# Control of surface energy in ZnSiN2 (R3m) by thickness of a film with (11-20) faces

For ZnSiN2 (R3m), we seek the thickness of a film with (11-20) faces that yields a surface energy of 1.28 J/m² to within 0.02 J/m², by means of PBE calculations in Quantum ESPRESSO. The search is restricted to the discrete settings 4.6, 6.1, 7.6 and 9.2 Å.

Starting at 9.2 Å, we obtain 0.93 J/m².

With the extreme setting yielding an insufficient value in the first run, the remaining candidates all lie on a single side. The subsequent calculation at 7.6 Å returns 1.00 J/m².

The direction of the last step was correct but its size too small. Continuing to 4.6 Å gives 1.27 J/m².

The search is complete: 4.6 Å gives 1.27 J/m², meeting the target after three runs.